The aim was to find the biaxial strain in the (001) plane that brings the volume per atom of Al2Ga3InN6 (P-4m2) to 11.784 Å³, within 0.020 Å³. I calculated it with MACE-MPA-0 in MACE 0.3.16. The answer has to come from runs at -1.5, 0, +1.5 and +3 %, as I cannot run at any other setting.

At 0 %, the first run gives 11.950 Å³. The current value is too high. From physics, stretching a crystal usually gives it more volume. The next setting is therefore −1.5 %, and there the value is 11.782 Å³. That result lies close enough to the target of 11.784 Å³, and the search stops after two runs. An interpolation between the runs gives about −1.48 % for exactly 11.784 Å³.